## Target volume per atom for LaNi2 (cubic Laves): a search over biaxial strain in the (111) plane

At which biaxial strain in the (111) plane does the volume per atom of LaNi2 (cubic Laves) come to 16.93 Å³, within 0.02 Å³? Calculations with PBE, run in the unnamed plane-wave code, are used to settle this. Runs are possible only at the following settings: 0, +0.5, +1 and +1.5 %.

A first calculation at 0 % yields 16.72 Å³.

It is known that stretching a crystal usually gives it more volume. With the value so far too low, the workflow continues on the side this indicates and calculates +1 %, which yields 16.88 Å³.

From the last two points, a linear estimate places the target at roughly +1.31 %. The run at +1.5 %, the closest setting on offer, returns 16.96 Å³.

No available setting meets the tolerance. The target of 16.93 Å³ lies between the results of the neighbouring settings +1 % and +1.5 %, but both miss it by too much. Of the two, +1.5 % comes closest with 16.96 Å³, and linear interpolation places the target at roughly +1.31 %.